Search among crystals that contain niobium for a specified maximum atomic spin moment

This section searches 10 crystals that contain niobium for one with a maximum atomic spin moment of 3.526 μB within 0.070 μB. Each candidate's maximum atomic spin moment is calculated in turn with PBEsol, using FLEUR.

The density of states near the Fermi level of each candidate is known from earlier calculations and is listed below.

```
candidate         DOS within 0.2 eV of the Fermi level (states/eV per atom)
NbCo (WC type)                                                        1.270
Nb4VN5 (I4/m)                                                         0.532
NbCo2Pt (P4/mmm)                                                      0.600
NbV2MoS6 (R3)                                                         0.692
NbCrC2 (P4/mmm)                                                       0.642
NbMn (Cmmm)                                                           1.115
NbCr4C5 (R-3m)                                                        0.749
TiNbAl3Co (Amm2)                                                      0.751
NbCrN2 (P4/mmm)                                                       0.447
NbCrSe2 (P-6m2)                                                       0.394
```

Previous results show a tendency, within crystals that contain niobium, for a higher density of states near the Fermi level to go with a smaller maximum atomic spin moment. This informs the order in which candidates are examined.

1. The search starts with NbCrC2, which gives 1.688 μB.
2. The value falls short of the target, so the next candidate should have a lower density of states near the Fermi level. NbCrSe2, at 0.394 states/eV per atom, gives 3.487 μB.

This meets the target of 3.526 μB to within tolerance, and the search among the crystals ends.